Among 15 crystals that contain potassium, we look for one whose minimum direct gap is 3.462 eV, to within 0.200 eV. Each candidate is calculated separately with PBE+D4, using CP2K. Before these calculations, the structures were relaxed with a different method, PBEsol. Below, the candidates are listed with their mean atomic mass, which we know beforehand.

| candidate | mean atomic mass (u) |
|---|---|
| KCaLuH6 (P-6m2) | 28.9 |
| KLuCdH6 (P3m1) | 36.9 |
| KLaC2O6 (Cm) | 29.8 |
| KNaH2O2 (Pm) | 16.0 |
| KC (I4_1/acd) | 25.6 |
| KLuZnH6 (P3m1) | 31.7 |
| KAlF4 (Cmmm) | 23.7 |
| KIO3 (R3m) | 42.8 |
| K2NaGaCl6 (Fm-3m) | 38.4 |
| KF (rock salt) | 29.0 |
| KSe3I (R3m) | 80.6 |
| K2GaInCl6 (Fm-3m) | 47.5 |
| KLuMgH6 (P3m1) | 27.2 |
| K2GaAgCl6 (Fm-3m) | 46.8 |
| K5AuAs2 (P6_3/mmc) | 67.8 |

For crystals that contain potassium, earlier results suggest a simple trend: the mean atomic mass and the minimum direct gap tend to move in opposite directions, so a higher mean atomic mass mostly means a smaller minimum direct gap. We let this trend guide the search.

For KAlF4, the first crystal we calculate, the minimum direct gap is 6.700 eV.

That lies above the target, so we look for a higher mean atomic mass. The choice is K2GaInCl6, whose mean atomic mass is 47.5 u, and the result is 1.559 eV.

From a linear estimate based on the last two runs, the target should lie at a mean atomic mass near 38.7 u. The closest candidate left is K2NaGaCl6, with 38.4 u. Its result is 2.793 eV.

The last two results give a linear estimate. The target should lie at a mean atomic mass of about 33.5 u. Among those left, KLuZnH6 is closest at 31.7 u. It yields 1.550 eV.

For KLuZnH6, the value went the wrong way, contrary to the rule of thumb. The mean atomic mass evidently does not decide everything, and the search goes on. Since the value is too low, the next candidate should have a lower mean atomic mass. We take KC, with 25.6 u, which gives 3.326 eV.

Since this falls within the tolerance, this crystal is the answer, found after five runs.